Which biaxial strain in the (0001) plane gives Ge (P6_3/mmc) the right mean nearest-neighbour distance

So, for Ge (P6_3/mmc): which biaxial strain in the (0001) plane brings its mean nearest-neighbour distance to 2.510 Å, to within 0.001 Å? We'll work it out with PET-OMat-S, using UPET. The runs are limited to 0, +1, +2 and +3 %, with nothing in between.

The first run, at 0 %, gives 2.495 Å. We know that stretching a crystal usually moves its atoms apart. With the current value too low, the sensible next step is +1 %, and that gives 2.505 Å. Right direction, not enough. Next we try +2 %, further along, and get 2.510 Å. So we're within the tolerance, and that ends the search.

The table below lists every run described so far, in the order it was made.

```
strain (%)  mean nearest-neighbour distance (Å)
0                                         2.495
1                                         2.505
2                                         2.510
```